We determine, with LDA in GPAW 26.7.0, the biaxial strain in the (001) plane at which Rb2PdTe2 (Immm) attains a minimum direct gap of 1.15 eV to within 0.01 eV. The accessible settings are restricted to -1.5, 0, +1.5 and +3 %.

Starting at 0 % gives 1.24 eV. This is too high, and one run does not show the direction, so a second run follows at +1.5 %. It gives 1.20 eV.

A linear estimate from the last two runs points to about +3.4 %. We run the nearest setting, +3 %, and obtain 1.15 eV. With this result within tolerance, the search for 1.15 eV ends.

All runs described above are listed below in the order performed.

| strain (%) | minimum direct gap (eV) |
|---|---|
| 0 | 1.24 |
| 1.5 | 1.20 |
| 3 | 1.15 |